**The biaxial strain in the (110) plane needed for a given in-plane stress of Ca6SiSnO2 (P4/mmm)**

Calculations with SevenNet-l3i5 in SevenNet are used to find at which biaxial strain in the (110) plane the in-plane stress of Ca6SiSnO2 (P4/mmm) equals 1.26 GPa, within 0.30 GPa. Calculations are available only at -2.4, -1.2, +1.2 and +2.4 %.

Starting at +2.4 %, the result is 2.23 GPa. So far the value is too high. It is known that more stretching needs more tensile stress, and this points to +1.2 % as the next setting. The calculation there gives 1.20 GPa. The target is reached within the tolerance, and the search finishes here. To hit exactly 1.26 GPa, interpolation between the runs suggests a setting of about +1.27 %.